Calculations with r2SCAN in the unnamed plane-wave code were used to find the biaxial strain in the (001) plane at which the strain normal to the plane of CrW3C2N2 (Fmm2) came to -1.202 %, to within 0.100 %. Runs were available for -2.4, -1.2, +1.2 and +2.4 %, and only for these.

A first run was made at -1.2 %. It gave 0.679 %. The value so far was too high. Because a crystal that is stretched in a plane usually gets thinner across it, the next run used +1.2 %, which gave -0.635 %.

A straight line through the last two runs reached the target at about +2.2 %. The nearest available setting was +2.4 %, which gave -1.233 %. This was within the tolerance, and the search ended after three runs.

The table below lists each run described above, in chronological order.

| strain (%) | normal strain (%) |
|---|---|
| -1.2 | 0.679 |
| 1.2 | -0.635 |
| 2.4 | -1.233 |